We look among 13 crystals that contain oxygen for one whose density equals 5.9 g/cm³ to within 0.2 g/cm³. Each candidate in turn receives a SevenNet-0 calculation in SevenNet. We know the mean atomic mass of all candidates in advance, as the table below shows.

| candidate | mean atomic mass (u) |
|---|---|
| Sr2ZrHfO6 (C2/m) | 54.09 |
| AlPO4 (P3_121) | 20.33 |
| MgCd3O4 (P3m1) | 53.19 |
| ZrHfTi2O8 (P-4m2) | 41.12 |
| SrCaZrSnO6 (F-43m) | 43.36 |
| ZnAlInO4 (R3m) | 38.74 |
| Si6GeSnO16 (C2) | 25.66 |
| CdSO4 (Cmcm) | 34.74 |
| Sr2NbAlO6 (P4/mmm) | 39.11 |
| ZrHf2SiO8 (R3m) | 50.36 |
| HfSnCO (R3m) | 81.30 |
| Sr2HfRuO6 (P4/mcc) | 55.08 |
| MgTiO3 (P4mm) | 24.03 |

Earlier results for crystals that contain oxygen show that those with a higher mean atomic mass mostly have a higher density. This guides the choice of candidates. The search starts with MgTiO3. Its density is 3.1 g/cm³. This result is too low, so we turn to a crystal with a higher mean atomic mass: MgCd3O4, whose mean atomic mass is 53.19 u. It gives 5.6 g/cm³. A straight line through the last two results puts the target at a mean atomic mass of about 56.69 u. Among the remaining candidates, Sr2HfRuO6 comes nearest (55.08 u), and it gives 6.9 g/cm³. Since the result exceeds the target, the next candidate has a lower mean atomic mass. We take Sr2ZrHfO6 (54.09 u) and find 6.3 g/cm³. This search does not reach its target of 5.9 g/cm³. After four runs, the results and the guiding rule confine the mean atomic mass of the wanted crystal to values between 53.19 u and 54.09 u, a range that no untried candidate occupies. The value nearest to it is 5.6 g/cm³, obtained for MgCd3O4.